Searching among crystals with the Heusler structure for a given maximum atomic spin moment

Which of 12 crystals with the Heusler structure has a maximum atomic spin moment of 1.16 μB, within 0.10 μB? The maximum atomic spin moment is calculated with PW91 in FLEUR, one candidate at a time. All structures had first been relaxed, using PBEsol. Known values of density of states near the Fermi level from earlier calculations:

| candidate | DOS within 0.2 eV of the Fermi level (states/eV per atom) |
|---|---|
| TmInAu2 | 3.3 |
| MnCo2Si | 0.3 |
| TmInAg2 | 3.4 |
| AlCo2Ag | 1.3 |
| AlCo2Mo | 0.8 |
| Li2TmIn | 2.3 |
| MnNi2Ge | 0.7 |
| CdNi2Ru | 1.3 |
| VNi2Sn | 1.2 |
| MnPd2Ge | 0.5 |
| MnRu2Ge | 0.6 |
| AlCo2Ru | 0.7 |

For crystals with the Heusler structure, earlier results link a higher density of states near the Fermi level to lower values of maximum atomic spin moment in most cases, which guides the choice of candidate.

For VNi2Sn, the first candidate, the maximum atomic spin moment is 0.74 μB.

The value is too low, so AlCo2Mo is tried next for its lower density of states near the Fermi level of 0.8 states/eV per atom. It gives 1.17 μB.

This crystal is the one looked for, found after two runs.